Screening films that contain phosphorus by ionisation energy

Among 10 films that contain phosphorus, we look for one with an ionisation energy of 5.09 eV within 0.04 eV, calculating the ionisation energy with r2SCAN+D3(BJ) in VASP 6.6.1 for one candidate at a time. Before these calculations, the crystal structures are relaxed with PBE. The table below collects the band gap of every candidate from earlier calculations.

```
candidate         crystal structure                   film  band gap (eV)
In2AsP(100)                  Pmn2_1                  8.6 Å          1.315
Al2Ga3P5(11-20)                 R3m                  3.9 Å          2.337
AlInSbP(11-20)                 P3m1                  8.5 Å          1.135
Ga3SbAsP(010)                    Cm                  4.1 Å          1.675
AlIn2AsP2(11-20)               P3m1                  8.3 Å          1.703
Al3As2P(11-20)                 P3m1                  8.0 Å          1.546
Tl2AsP(110)                       –  9 Å, P at the surface          0.459
Al3AsP2(100)                  I-4m2                  3.9 Å          2.390
In3SbP2(100)                  I-4m2                  4.4 Å          1.289
Al4SbAsP2(11-20)                R3m                  8.1 Å          1.172
```

Earlier results establish a rule that holds for films that contain phosphorus: the band gap and the ionisation energy mostly rise together. This rule steers the search.

1. The search starts at AlIn2AsP2(11-20), whose ionisation energy is 5.57 eV.
2. To bring the result down, we take a crystal with a smaller band gap, namely AlInSbP(11-20) at 1.135 eV. Its result is 5.07 eV.

The value lies within the tolerance, so this is the crystal in question and no further candidates need checking.